### Which of the crystals that contain tellurium has the wanted band gap?

Our goal is a band gap of 0.883 eV, within 0.050 eV, among 12 crystals that contain tellurium. We compute the band gap of one candidate after another with MS2 in GPAW. The calculations start from crystal structures that PBE has already relaxed.

The mean atomic mass is known for all candidates. The table collects it.

| candidate | structure | mean atomic mass (u) |
|---|---|---|
| LaTe | rock salt | 133.25 |
| Cd2TeSe | P3m1 | 107.85 |
| ZnCd3Te4 | P3m1 | 114.13 |
| Sc3CuTe2S3 | P-62m | 61.09 |
| MoTe2O9 | P-3m1 | 41.26 |
| GaCuTe2 | I-42d | 97.12 |
| Ba2CuTe3 | P-6 | 120.17 |
| Zn2TeSe | P3m1 | 84.33 |
| Ba2CaTeO6 | I4/m | 53.83 |
| Co2TeC | Pmn2_1 | 64.37 |
| Be2HgTe2Se | I-4m2 | 92.13 |
| Hg2TeSe | P3m1 | 151.94 |

For crystals that contain tellurium, earlier results link a higher mean atomic mass to a smaller band gap in most cases. We let this steer the search.

For Hg2TeSe, our first candidate, the band gap is 0.000 eV. That is too low, so we turn to a crystal with a lower mean atomic mass: ZnCd3Te4, with 114.13 u. It gives 0.862 eV. So this is the crystal we want. The search takes two runs in total.